This section asks what biaxial strain in the (0001) plane brings the density of WMoSeS3 (P3m1) to 6.64 g/cm³. A tolerance of 0.02 g/cm³ applies, and the calculations use MACE-MPA-0+D3(BJ) in MACE 0.3.16. Calculations are available only at -2, -1, 0, +1 and +2 %.

The search begins at 0 %, which yields 6.82 g/cm³. The value so far is too high. It is known that stretching a crystal usually lowers its density. The next run therefore uses +1 %, which gives 6.72 g/cm³.

The last two runs define a straight line that meets the target at roughly +1.8 %. The setting +2 % lies closest to this. It gives 6.63 g/cm³. This meets the target of 6.64 g/cm³ within the tolerance. Three runs were needed in total.